**Finding the pressure that gives Ba3ZrTi2O9 (P4mm) a chosen volume per atom**

For Ba3ZrTi2O9 (P4mm), the question is which pressure brings the volume per atom to 12.07 Å³ within 0.06 Å³. Calculations with PBEsol in VASP were used to find out. For this part of the report, the only settings that could be modelled were 0, 5, 10, 15 and 20 GPa.

At 0 GPa, the first calculation gives 13.29 Å³. It is known that pressure lowers the volume per atom. As the result up to this point was too high, this pointed towards 10 GPa, which gave 12.60 Å³. A linear estimate from the last two runs puts the target at roughly 17.7 GPa, so the next run was at 20 GPa, the closest setting available. It gives 12.08 Å³. This is within the tolerance, so the search ended here.

For reference, every run is summarised in the following table in the order it was performed.

<table>
<tr><th>pressure (GPa)</th><th>volume per atom (Å³)</th></tr>
<tr><td>0</td><td>13.29</td></tr>
<tr><td>10</td><td>12.60</td></tr>
<tr><td>20</td><td>12.08</td></tr>
</table>